## Target band gap within crystals of space group C2/c

Task: among 10 crystals of space group C2/c, find one with a band gap of 3.77 eV to within 0.10 eV. Candidates are calculated one after another with PBE in GPAW 26.7.0. The crystal structures were relaxed beforehand with PBEsol. The mean atomic mass of each candidate is already known:

| candidate | mean atomic mass (u) |
|---|---|
| KFeS2 | 39.77 |
| Li2HfO3 | 40.06 |
| KFeTe2 | 87.54 |
| SrC2S2N2 | 29.11 |
| Li2PbO3 | 44.85 |
| YTaO4 | 55.64 |
| Cu2PbO2 | 73.26 |
| KFeSe2 | 63.22 |
| LiTaGeO5 | 42.56 |
| In2O3 | 55.53 |

In earlier results for crystals of space group C2/c, those with a higher mean atomic mass mostly showed a smaller band gap. So we lean on the mean atomic mass when choosing. First candidate: Cu2PbO2, with a band gap of 0.50 eV. Below target. Next is Li2HfO3, with a lower mean atomic mass (40.06 u). Result: 4.43 eV. A straight line through the last two results puts the target at a mean atomic mass of about 45.64 u. Of those left, Li2PbO3 (44.85 u) is closest, and it gives 1.26 eV. Too low, so we chose LiTaGeO5, with a lower mean atomic mass of 42.56 u. It gives 3.87 eV. This one fits 3.77 eV within the tolerance, so the search ends here after four runs.